# Search of crystals that contain tellurium for a crystal of given longitudinal speed of sound

This brief looks among 8 crystals that contain tellurium for one with a longitudinal speed of sound of 7.62 km/s, with a tolerance of 0.05 km/s. Runs use PET-OMat-S in UPET, one candidate at a time.

Each candidate's mean atomic mass is known in advance. The table gives it.

| candidate | structure | mean atomic mass (u) |
|---|---|---|
| MgCd4Te4Se | R3m | 106.3 |
| Mg3Cd3TeS5 | P3m1 | 58.2 |
| LiSnTeSe | R3m | 83.1 |
| LiCrTe2 | P-3m1 | 78.5 |
| Cd5TeSe2S2 | I-4m2 | 91.2 |
| BeCd4Te4Se | R3m | 104.8 |
| W2TeO9 | P4/mmm | 53.3 |
| Li3TaTe2Se2 | Cmm2 | 76.9 |

For crystals that contain tellurium, earlier results show mean atomic mass and longitudinal speed of sound mostly moving in opposite directions: a higher mean atomic mass usually means a lower longitudinal speed of sound. I pick candidates accordingly.

The search begins with Cd5TeSe2S2, with a longitudinal speed of sound of 3.59 km/s.

Since the value falls short, I move to a lower mean atomic mass and choose Mg3Cd3TeS5 (58.2 u). The result is 4.38 km/s.

Below the target, so the next candidate should have a lower mean atomic mass. W2TeO9, at 53.3 u, gives 7.64 km/s.

This is the crystal I was looking for, so the search ends here.